**Selection by minimum direct gap among crystals of space group C2/m**

Target for this search: a minimum direct gap of 1.27 eV, within 0.10 eV, among 11 crystals of space group C2/m. The candidates are calculated one by one with PBEsol in VASP. The formation energy of each candidate is known from earlier calculations and is listed below.

| candidate | formation energy (eV/atom) |
|---|---|
| Y2Sc2InN5 | -1.51 |
| Sb4N3F3 | -0.62 |
| Sr2ZrHfO6 | -3.46 |
| Ru3OsP8 | -0.67 |
| CdPb3Se4 | -0.51 |
| NaLiY2Se4 | -1.71 |
| Al4SnO8 | -2.79 |
| Na3In2CoO6 | -1.56 |
| Li2MgGeO4 | -2.23 |
| AgBiO2 | -0.80 |
| LiLa4GaO8 | -3.09 |

In earlier work on crystals of space group C2/m, crystals with a higher formation energy have mostly shown a smaller minimum direct gap. The next candidate is chosen with this in mind. First, NaLiY2Se4 was calculated, giving 1.76 eV. The value lies above the target. The next calculation was for Y2Sc2InN5, which has a higher formation energy (-1.51 eV/atom), and the result was 1.21 eV. This identifies the crystal in question, and no further candidates were examined.